Aim: among 11 crystals of three elements, find one with a density of 5.66 g/cm³ (tolerance 0.30 g/cm³). Each candidate is calculated in turn with PBE, using CP2K.

Each candidate's mean atomic mass, known beforehand, is listed below.

```
candidate	structure	mean atomic mass (u)
Li2HfTa	Pmm2	93.33
Cs5ICl4	P4/mmm	93.33
NaAgSe	I4/mmm	69.94
CoPtO2	R-3m	71.50
LuYO3	R-3c	62.37
HfGeO4	P-42_1m	52.52
W2SO9	Cmmm	45.31
Al2PN	P-4m2	24.74
ZrZn2In	P4/mmm	84.20
HfTa3C2	P6_3/mmc	124.23
Ga2PbO4	Cc	58.66
```

Guide for the search: among crystals of three elements, the mean atomic mass and the density have mostly risen together in earlier results, a higher mean atomic mass going with a higher density.

1. Started with LuYO3. Its density comes out at 7.26 g/cm³.
2. Result above target. Next candidate HfGeO4, whose mean atomic mass of 52.52 u is lower. It gives 7.75 g/cm³.
3. The result for HfGeO4 runs counter to the rule and away from the target, which shows the mean atomic mass is not all that matters. The search goes on. Since the last result is too high, tried W2SO9 (a lower mean atomic mass, 45.31 u) and got 5.65 g/cm³.

This meets the target. Crystal W2SO9, result 5.65 g/cm³, total three runs.